### Identification of a crystal with a specified ionisation energy among films that contain oxygen

r2SCAN+D4 calculations in the unnamed code are used to identify, among 11 films that contain oxygen, a crystal whose ionisation energy equals 5.508 eV within 0.100 eV. One candidate is calculated at a time. Values of the mean nearest-neighbour distance from earlier calculations are given below for all candidates.

```
candidate	crystal structure	film	mean nearest-neighbour distance (Å)
GaCuO2(11-20)	R-3m	7.4 Å	1.855
MgZnO2(110)	P4/mmm	8.5 Å	2.104
LaCuO2(10-10)	R-3m	6.7 Å	1.880
Sr3Al2O6(101)	I4/mmm	11.0 Å	2.018
Ag2O3(110)	Fdd2	16.2 Å	1.981
LaBiTeO2(100)	I4mm	4.0 Å	2.347
SiO2(101)	P4_12_12	12.3 Å	1.611
Zn2GaNO2(100)	Cmc2_1	9.6 Å	1.905
Mg3ZnO4(110)	P4/mmm	8.5 Å	2.091
Ba2Sr2P2O(100)	I4/mmm	4.8 Å	2.776
Ga2O3(11-20)	R-3	5.1 Å	1.834
```

The choice of candidates is guided by earlier results for films that contain oxygen, in which those with a larger mean nearest-neighbour distance mostly show a lower ionisation energy.

Sr3Al2O6(101) is calculated first and gives 4.596 eV.

Since this result is too low, a crystal with a smaller mean nearest-neighbour distance is selected next: GaCuO2(11-20), with 1.855 Å, which gives 4.666 eV.

The result lies below the target, and the next candidate is therefore SiO2(101), whose mean nearest-neighbour distance is smaller at 1.611 Å. A value of 8.668 eV is obtained.

A linear estimate from the last two results puts the target near a mean nearest-neighbour distance of 1.804 Å. The nearest remaining candidate, Ga2O3(11-20), with 1.834 Å, yields 7.531 eV.

The search was concluded without a match. Based on the results obtained and the selection rule applied, the sought crystal is expected to have a mean nearest-neighbour distance between 1.834 Å and 1.855 Å, but no untried candidate falls within this interval. The closest result, 4.666 eV, was obtained for GaCuO2(11-20).